Which of 16 point defects in crystals that contain gallium has a change in volume per atom of 1.2 %, within 0.2 %, is determined by calculating the change in volume per atom for one candidate at a time with PBEsol in GPAW 26.7.0. The distance to the site's neighbours of each candidate is known from earlier calculations and is listed below.

| candidate | crystal structure | defect | mean distance to neighbours (Å) |
|---|---|---|---|
| Al3Ga2Sb2As3 | R3m | Ge-doped, cell of 30 atoms | 2.552 |
| MgGa2SnAs4 | I-42m | Al-doped, cell of 32 atoms | 2.478 |
| Ga2SbAs | P3m1 | Si-doped, cell of 36 atoms | 2.408 |
| LiGaSe2 | P-4m2 | Na-doped, cell of 32 atoms | 2.707 |
| LiGa2AgTe4 | I-4 | K-doped, cell of 32 atoms | 3.131 |
| MnGa4 | Im-3m | Ge-doped, cell of 30 atoms | 2.357 |
| ZnAlGaS4 | I-4 | Bi-doped, cell of 35 atoms | 2.737 |
| Ga6SbAs5 | P3m1 | In-doped, cell of 36 atoms | 2.611 |
| Ga3AlAs4 | Pmm2 | In-doped, cell of 32 atoms | 2.596 |
| GaCuSeS | P3m1 | 25% As | 2.411 |
| AlGaInAs3 | P3m1 | 25% Zn | 2.467 |
| AlGa3Sb4 | R3m | Pb-doped, cell of 32 atoms | 2.887 |
| AlGa | R-3m | Sn-doped, cell of 32 atoms | 2.969 |
| GaInSbAs | Pm | 12.5% S | 2.551 |
| GaAlAs2 | Cm | S-doped, cell of 32 atoms | 2.462 |
| Al3Ga3Sb4As2 | Cm | Si-doped, cell of 24 atoms | 2.433 |

For point defects in crystals that contain gallium, earlier results indicate that the change in volume per atom is mostly larger where the distance to the site's neighbours is larger. Candidates are chosen accordingly. Calculation of the first candidate, GaInSbAs with 12.5% S, yields -1.1 %. With the result too low, Pb-doped AlGa3Sb4 is calculated next, as its distance to the site's neighbours of 2.887 Å is larger. The value obtained is 2.5 %. A linear estimate from the last two results places the target at a distance to the site's neighbours near 2.766 Å. The closest remaining candidate is Bi-doped ZnAlGaS4, at 2.737 Å, which yields 4.5 %. The value obtained for Bi-doped ZnAlGaS4 moved in the wrong direction, so the distance to the site's neighbours alone does not decide the outcome. Further candidates are calculated. As the last value lies above the target, Ge-doped Al3Ga2Sb2As3, with a smaller distance to the site's neighbours of 2.552 Å, follows. It yields 0.6 %. From a straight line through the two most recent points, a distance to the site's neighbours of about 2.580 Å is expected to meet the target. Among those left, In-doped Ga3AlAs4 (2.596 Å) is nearest, and its result is 1.3 %. This is the crystal that was looked for. The search is concluded after five runs.